This section searches 13 crystals that contain selenium for a minimum direct gap of 0.813 eV ± 0.040 eV. Calculations use rev-vdW-DF2 in VASP, one candidate at a time.

The formation energy of each candidate is known from earlier calculations:

\begin{tabular}{lrr}
\hline
candidate & structure & formation energy (eV/atom) \\
\hline
GeSn3Se4S4 & P-3m1 & -0.3351 \\
Hf3Se2S4 & P3m1 & -1.6008 \\
PdPtSe4 & P2\_1/c & -0.2396 \\
ZrSn2SeS5 & P3m1 & -0.8761 \\
W3MoTe4Se4 & Pm & -0.3308 \\
AlIn2Se3 & P1 & -0.5830 \\
ZrSeS & P3m1 & -1.5403 \\
HfPtSe2S2 & P3m1 & -0.9702 \\
Mg4Te3Se & P4mm & -0.8799 \\
Ga2InTeSe2 & Cm & -0.4347 \\
ScSb3Te2Se4 & Cm & -0.5819 \\
Pb4Se3S & P4/mmm & -0.5864 \\
Ga2SeS & R3m & -0.6425 \\
\hline
\end{tabular}

Among crystals that contain selenium, a higher formation energy has mostly gone with a smaller minimum direct gap in earlier results, and the search uses this.

Candidate 1: HfPtSe2S2, result 1.028 eV. Above target. A candidate with a higher formation energy is taken: ZrSn2SeS5, formation energy = −0.8761 eV/atom, giving 1.066 eV. The result for ZrSn2SeS5 moved away from the target, contrary to the rule of thumb. Formation energy is therefore not the only factor. Since the value is above the target, Ga2SeS is chosen for its higher formation energy (−0.6425 eV/atom). Result: 1.042 eV. The value is too high. Ga2InTeSe2, whose formation energy is higher at −0.4347 eV/atom, is calculated next and gives 0.253 eV. Linear estimate from the last two results: formation energy ≈ −0.5822 eV/atom. Nearest remaining candidate: ScSb3Te2Se4 (−0.5819 eV/atom), result 0.794 eV. This crystal is the one that was looked for.